**Adjustment of strain along [001] under uniaxial stress to set the volume per atom of GaIn3Te2Se2 (C2)**

Sought: the strain along [001] under uniaxial stress that gives GaIn3Te2Se2 (C2) a volume per atom of 30.465 Å³ ± 0.007 Å³. Method: SevenNet-0. Program: SevenNet. Calculations are available only at -2.4, -1.6, -0.8 and 0 %.

Starting at 0 %, the value obtained is 30.604 Å³.

The result is too high. The next setting, -1.6 %, was taken on the side indicated by the fact that stretching a crystal usually gives it more volume. It gave 30.530 Å³.

A straight line through the last two results puts the target near -3.01 %. At -2.4 %, the nearest setting available, the value is 30.462 Å³.

This is within the tolerance of the target, and the search ends.